## Screening crystals that contain europium for a target density

There are 11 crystals that contain europium to choose from. The aim is a density of 5.0 g/cm³, within 0.1 g/cm³. Candidates are calculated one after the other with MACE-MPA-0 in MACE.

Before the search, the mean atomic mass is known for all candidates. Here are the values.

```
candidate   structure  mean atomic mass (u)
EuGaRu2As        I4mm                  99.7
EuAl3Pt          I4mm                  85.6
Eu2CdHg       Heusler                 154.2
Eu2ZnAl3         R-3m                  75.0
EuGe2          P6/mmm                  99.1
CaEuHfTiO6      F-43m                  51.4
EuSnN2           P3m1                  74.7
EuAl9Co2       P6/mmm                  42.7
Eu2CuO4        I4/mmm                  61.6
EuMnO2           R-3m                  59.7
EuNi2As2       I4/mmm                  83.8
```

For crystals that contain europium, earlier results link mean atomic mass and density. When the mean atomic mass is higher, the density is mostly higher as well. This guides the search. The first crystal tried is Eu2CuO4. The result is 7.6 g/cm³. Since the result is too high, the next candidate has a lower mean atomic mass. It is EuAl9Co2, whose mean atomic mass is 42.7 u. The calculation gives 4.1 g/cm³. A linear estimate from the last two results points to a mean atomic mass of about 47.6 u. The closest remaining candidate is CaEuHfTiO6, with 51.4 u. Its result is 6.6 g/cm³. The guiding rule and the results so far point to a mean atomic mass between 42.7 u and 51.4 u. Among the untried candidates, none falls in this interval. The search therefore ends here. Of all the results, EuAl9Co2's value of 4.1 g/cm³ came closest.